# Search over share of In replaced by Al for a chosen lattice parameter a of In3AsP2 (Cm)

The task is to find the share of In replaced by Al at which In3AsP2 (Cm) has a lattice parameter a of 20.7816 Å, to within 0.0600 Å. I use GFN1-xTB in tblite for the runs. Only the following settings can be used for a run: 0, 66.7, 83.3 and 100 %.

The run at 0 % comes first and gives 22.0520 Å. Because the first run, at the end of the range, gave a value that was too high, I could only move in one direction. I chose 83.3 % and obtained 20.6445 Å. The target is between what 0 % and 83.3 % gave, so I go to 66.7 % in between and get 20.7903 Å. That is within the tolerance, so the search stops here. An interpolation between the runs puts the exact value of 20.7816 Å at about 67.7 %.